# Finding the biaxial strain in the (0001) plane at which GaSe (P6_3/mmc) reaches a set minimum direct gap

Calculations with PBE+D3(BJ) in Quantum ESPRESSO 7.5 determine at which biaxial strain in the (0001) plane the minimum direct gap of GaSe (P6_3/mmc) reaches 0.47 eV, to within 0.03 eV. The accessible settings are limited to -0.8, 0, +0.8 and +1.6 %.

Starting at 0 %, the value is 0.85 eV.

One run cannot show the direction for a value above the target. A run at −0.8 % is added and gives 1.03 eV.

A straight line through the last two runs reaches the target at about +1.69 %. The nearest available setting, +1.6 %, gives 0.49 eV.

That result meets the target of 0.47 eV within the tolerance. The search stops after three runs.